## The strain along [100] under uniaxial stress that brings MgZnCd2Se4 (Amm2) to the wanted minimum direct gap

I search for the strain along [100] under uniaxial stress that gives MgZnCd2Se4 (Amm2) a minimum direct gap of 0.87 eV, within 0.01 eV. The runs use PBEsol in Quantum ESPRESSO. I can run the calculations at -3.6, -2.4, -1.2 and 0 % and at no other settings.

Starting at 0 %, I get a value of 0.95 eV. The first run was made at an extreme of the available settings, and the value obtained was too high. Only the settings on one side therefore remain, and -1.2 % is taken next. It gives 0.92 eV. The linear estimate from the last two runs puts the target at about -3.2 %. At -3.6 %, the closest setting I can use, the value is 0.82 eV. A straight line through the last two results points to about -2.4 %. I run -2.4 %, the closest setting available, and it gives 0.87 eV. This meets the target 0.87 eV within the tolerance, so no further runs are needed.